Searching among crystals of three elements for a crystal with a chosen band gap

Among 8 crystals of three elements, one with a band gap of 0.47 eV within 0.08 eV is sought. The calculations use PBEsol+D3(BJ) in GPAW 26.7.0, one candidate at a time. All structures come from an earlier relaxation with r2SCAN.

The mean atomic mass is already known for each candidate and is listed below.

```
candidate        mean atomic mass (u)
Ba2CdS3 (Pnma)                     81
Cd3Te2Se (Imm2)                   112
InAlSb2 (P3m1)                     96
Bi3As5Te6 (Pm)                    126
Mg3Se2S (I-4m2)                    44
CuAuSn (R-3m)                     126
CuAgSn (R-3m)                      97
Cu5Ag3O4 (C2)                      59
```

Guiding the choice is a rule from earlier results for crystals of three elements: as mean atomic mass rises, band gap mostly falls. For the first candidate, Bi3As5Te6, the band gap comes out at 0.00 eV. Too low. Next is Cd3Te2Se, whose mean atomic mass of 112 u is lower, with a result of 0.44 eV. That matches 0.47 eV closely enough, so the search stops after two runs.